## Effective electron mass across crystals that contain nitrogen: progress toward a match

Which of 11 crystals that contain nitrogen has an effective electron mass of 0.12 mₑ, within 0.01 mₑ? To answer this, we calculated the effective electron mass of the candidates one at a time, with LDA in GPAW 26.7.0. All calculations start from structures that had previously been relaxed with PBE. As a starting point, the minimum direct gap of each candidate, obtained in earlier calculations, is given in the table below.

```
candidate,structure,minimum direct gap (eV)
AlGa2N3,P3m1,2.320
Ga6P5N,C222,0.670
YGaIn2N4,Cm,0.538
Si5GeN8,Pm,4.013
SiGe5N8,I-4,1.982
Hf2GeN4,Pm,1.268
YInN2,R-3m,1.694
AlGaInN3,P3m1,0.767
SiGePbN4,Pm,0.503
YAl3Ga2N6,Cm,2.667
ScAlGaN3,P3m1,1.945
```

Since earlier work on crystals that contain nitrogen found that a larger minimum direct gap usually accompanies a larger effective electron mass, the candidates were chosen with this in mind.

For YInN2, the first candidate, the effective electron mass turned out to be 0.17 mₑ.

With the value above the target, we moved to Hf2GeN4, whose minimum direct gap of 1.268 eV is smaller, and found 0.42 mₑ.

Against our expectation, Hf2GeN4 took us further from the target, which shows that the minimum direct gap is not the only factor involved. The search went on nonetheless. With the value above the target, we moved to YGaIn2N4, whose minimum direct gap of 0.538 eV is smaller, and found 0.10 mₑ.

The result was too low. We therefore chose a candidate with a larger minimum direct gap, Ga6P5N with 0.670 eV, and obtained 0.09 mₑ.

With Ga6P5N, the result moved away from the target instead of toward it, a reminder that the minimum direct gap does not decide everything. The search continued. As that fell short of the target, AlGaInN3 followed, a crystal with a larger minimum direct gap (0.767 eV), and it gave 0.13 mₑ.

That matches the target of 0.12 mₑ, and the search was complete.